To find the thickness of a film with (110) faces that gives ZrTiC2 (P4/mmm) a mean nearest-neighbour distance of 2.211 Å (within 0.001 Å), we ran a series of PBE calculations in the unnamed plane-wave code. Only the settings 6.8, 11.4, 15.9 and 20.5 Å can be used here, so any value in between has to be judged from these runs.

We start at 20.5 Å. This gives 2.229 Å. Starting from an extreme setting, the first result was too high. Settings on that side are exhausted by definition, so we move inward to 11.4 Å. The result there is 2.211 Å. This falls inside the tolerance, so no further runs are needed. In total the search took two runs.